At what biaxial strain in the (010) plane does the density of states near the Fermi level of Ti3Sn (Cmcm) reach 0.96 states/eV per atom, within 0.01 states/eV per atom? Calculations with PBE in VASP were used to find out. Calculations are available only at the following settings: -1, 0, +1 and +2 %.

The search begins at 0 %, which gives 0.99 states/eV per atom. The result lies above the target. To learn which way to move, a second run was made at +2 %, and it gives 1.09 states/eV per atom. From the last two runs, a linear estimate places the target at about -0.6 %. At -1 %, the closest available setting, the result is 0.96 states/eV per atom. That meets the target within the tolerance, which ends the search after three runs.